## Finding a crystal with a chosen minimum optical phonon frequency among crystals of space group P-4m2

We have 11 crystals of space group P-4m2 and want the one whose minimum optical phonon frequency is 207.12 cm⁻¹, give or take 6.00 cm⁻¹. Each candidate is calculated separately with r2SCAN in VASP. Previous calculations have already provided the mean nearest-neighbour distance of all candidates, as shown here:

| candidate | mean nearest-neighbour distance (Å) |
|---|---|
| SiGe7 | 2.4357 |
| SiGe3 | 2.4221 |
| ScAl5N6 | 1.9161 |
| Si2GeSn | 2.4738 |
| AlBP2 | 2.1196 |
| Cd4TeS3 | 2.5942 |
| AlGaIn2As4 | 2.5153 |
| ScAl2Ga3N6 | 1.9405 |
| Cd2SeS | 2.5839 |
| GaAl3N4 | 1.8980 |
| In4AsP3 | 2.5715 |

Earlier results for crystals of space group P-4m2 show that those with a larger mean nearest-neighbour distance mostly have a lower minimum optical phonon frequency. That is a useful guide when choosing the next candidate.

I started with ScAl2Ga3N6, which gives 103.30 cm⁻¹. We are below the target, so I chose GaAl3N4, which has a smaller mean nearest-neighbour distance (1.8980 Å). The calculation gives 201.31 cm⁻¹. So this crystal is the one, found after two runs.